# The pressure that gives HfSi3C4 (P3m1) a chosen mean nearest-neighbour distance

The search varies the pressure until the mean nearest-neighbour distance of HfSi3C4 (P3m1) matches 1.910 Å within 0.001 Å, using PBEsol in VASP 6.6.1. Runs are possible at 0, 1.5, 3 and 6 GPa only.

A first run at 6 GPa returns 1.902 Å. So far the result is too low, and pressure usually brings the atoms closer together. The next run therefore uses 1.5 GPa and yields 1.915 Å. A linear estimate from the last two runs puts the target near 3.2 GPa. The run at 3 GPa, the closest setting available, gives 1.910 Å. This result is close enough to 1.910 Å, and the search ends after three runs.

All runs appear below in the sequence in which they were carried out.

```
pressure (GPa)	mean nearest-neighbour distance (Å)
6	1.902
1.5	1.915
3	1.910
```